Question: which of 10 single layers reaches an electron affinity of 2.86 eV, within 0.09 eV? I compute candidates one by one using PBE+D3 in SIESTA 5.4.2.

I start from the mean nearest-neighbour distances of the candidates, which earlier calculations provide:

```
candidate  mean nearest-neighbour distance (Å)
MgCdCl4                                 2.5685
BaSnF4                                  2.3683
SnO                                     2.1862
Sb2S3                                   2.7460
CaCdCl4                                 2.6933
AlP                                     2.2843
Sb2Te3                                  2.9569
Sb2Se3                                  2.7586
In2S3                                   2.6087
Sb2Te2Se                                2.8700
```

Within single layers, earlier results link a larger mean nearest-neighbour distance to a larger electron affinity in most cases. I let this steer the search.

First, AlP: 3.06 eV. Above the target, so the next candidate should have a smaller mean nearest-neighbour distance. SnO, at 2.1862 Å, gives 2.82 eV. This is the crystal I was looking for, so the search ends here.